# Steering the surface energy of ZnSiN2 (P3m1) with the thickness of a film with (11-20) faces

At what thickness of a film with (11-20) faces does the surface energy of ZnSiN2 (P3m1) reach 1.455 J/m², within 0.004 J/m²? Calculations with MACE-MPA-0+D3(BJ) in MACE 0.3.16 answer the question. The calculations could be run only at 4.6, 6.1, 7.7 and 9.2 Å.

At 9.2 Å, the first calculation yields 1.389 J/m².

Starting at one end of the range gave a value below the target. The search can now only go in one direction. It continues with 6.1 Å. The result there is 1.455 J/m².

This result is close enough to the target of 1.455 J/m². The search is over after two runs.